This search covers 15 crystals of space group I4/mcm. The target is a minimum direct gap of 0.860 eV, with a tolerance of 0.200 eV, and I calculate the candidates singly with HSE06@PBE in GPAW. The starting point was a set of structures relaxed earlier with r2SCAN. For every candidate I already have the mean atomic mass, given in this table.

| candidate | mean atomic mass (u) |
|---|---|
| TlS | 118.2 |
| KInS2 | 54.5 |
| Tl3SeO4F | 86.1 |
| SrZrO3 | 45.4 |
| KSn2Br5 | 84.5 |
| YTlSe2 | 112.8 |
| CsInS2 | 78.0 |
| YTlTe2 | 137.1 |
| CdPbTe2 | 143.7 |
| KSn2I5 | 113.9 |
| RbInS2 | 66.1 |
| SrHfO3 | 62.8 |
| KClF4 | 25.1 |
| K3SeO4F | 31.0 |
| HgPbSe2 | 141.4 |

For crystals of space group I4/mcm, the minimum direct gap is mostly smaller where the mean atomic mass is higher, according to earlier results. This guided my choice.

First I calculated YTlSe2, and the minimum direct gap is 1.891 eV.

Above target, so the next candidate is YTlTe2, with a higher mean atomic mass of 137.1 u. It gives 1.768 eV.

Since the result is too high, I moved to CdPbTe2, whose mean atomic mass is higher at 143.7 u. The result is 0.804 eV.

I therefore ended the search here, since this is the crystal I set out to find.